Search over the share of Pd replaced by Pt for a target density in Pd2SiGe (Pmn2_1)

At which share of Pd replaced by Pt does Pd2SiGe (Pmn2_1) attain a density of 9.364 g/cm³ (tolerance 0.200 g/cm³)? This is addressed with PBE calculations performed in CP2K. Calculations are available only at the following settings: 0, 25, 50, 75 and 100 %.

The first run, at 75 %, gives 11.468 g/cm³.

The result is above the target. A single run does not indicate the direction, so 25 % is tested next, giving 9.258 g/cm³.

As this is within tolerance of the target value, no further runs are needed.